Screening crystals of three elements for a target density

To find which of 15 crystals of three elements had a density of 5.12 g/cm³ (tolerance 0.20 g/cm³), I calculated the density candidate by candidate using SIESTA with PBE+SOC.

The mean atomic mass of each candidate was already known and is listed below.

```json
[
  {"candidate": "Al2PN (P3m1)", "mean atomic mass (u)": 24.74},
  {"candidate": "NaIF2 (R-3m)", "mean atomic mass (u)": 46.97},
  {"candidate": "In2Ag3Sn2 (C2/m)", "mean atomic mass (u)": 112.95},
  {"candidate": "CsPbF3 (cubic perovskite)", "mean atomic mass (u)": 79.42},
  {"candidate": "GaIn3N4 (P3m1)", "mean atomic mass (u)": 58.78},
  {"candidate": "LiAgS (P4/nmm)", "mean atomic mass (u)": 48.96},
  {"candidate": "CsRbH2 (P4/mmm)", "mean atomic mass (u)": 55.10},
  {"candidate": "SrTiO3 (cubic perovskite)", "mean atomic mass (u)": 36.70},
  {"candidate": "Tl3BrCl2 (P-6m2)", "mean atomic mass (u)": 127.32},
  {"candidate": "RbKH2 (P4/mmm)", "mean atomic mass (u)": 31.65},
  {"candidate": "RbKCl2 (P4/mmm)", "mean atomic mass (u)": 48.87},
  {"candidate": "Cd2TeSe (P-4m2)", "mean atomic mass (u)": 107.85},
  {"candidate": "NaClF2 (R-3m)", "mean atomic mass (u)": 24.11},
  {"candidate": "LiAgTe (P4/nmm)", "mean atomic mass (u)": 80.80},
  {"candidate": "K4I3Cl (Pm-3m)", "mean atomic mass (u)": 71.57}
]
```

I relied on a trend seen in earlier results for crystals of three elements: a higher mean atomic mass mostly came with a higher density.

1. First I calculated LiAgTe. Its density was 6.29 g/cm³.
2. That was too high, so I took a crystal with a lower mean atomic mass next: GaIn3N4, with a mean atomic mass of 58.78 u. It gave 6.37 g/cm³.
3. The step to GaIn3N4 led away from the target, against expectation, so the mean atomic mass did not tell the whole story. The search continued. Since the value was too high, I went for SrTiO3, with a lower mean atomic mass of 36.70 u. It came out at 4.99 g/cm³.

The result was within the tolerance, so the search among the crystals ended here after three runs.